Finding a target longitudinal speed of sound among crystals of space group Fm-3m

Search among 14 crystals of space group Fm-3m for a longitudinal speed of sound of 4.8 km/s, tolerance 0.2 km/s. Each candidate run separately with PBEsol in VASP 6.6.1.

Earlier calculations give the mean nearest-neighbour distance of each candidate. They are listed below.

```
candidate	mean nearest-neighbour distance (Å)
Cu7W	2.5786
Ba2CoWO6	2.1307
Ta3W	2.8095
Cs2SnCl6	2.7199
Sr2ZnTeO6	2.1156
Nb3W	2.7995
Ba2MgSO6	1.9691
TaMo3	2.7392
Cs2SnF6	2.2654
Sr6GeO8	2.2675
Cr3W	2.5227
V3W	2.6059
Sr2GaSbO6	2.1314
Ba3Li	3.9715
```

For crystals of space group Fm-3m, a larger mean nearest-neighbour distance mostly goes with a lower longitudinal speed of sound. That is from earlier results. We use it to pick the next candidate.

Began with TaMo3, which gives 5.8 km/s. Too high. Next comes Ta3W, whose mean nearest-neighbour distance is larger at 2.8095 Å. Its result is 4.4 km/s. Under target, so smaller mean nearest-neighbour distance next. Candidate Nb3W, mean nearest-neighbour distance 2.7995 Å. Result: 5.0 km/s. This is the one. We stop here.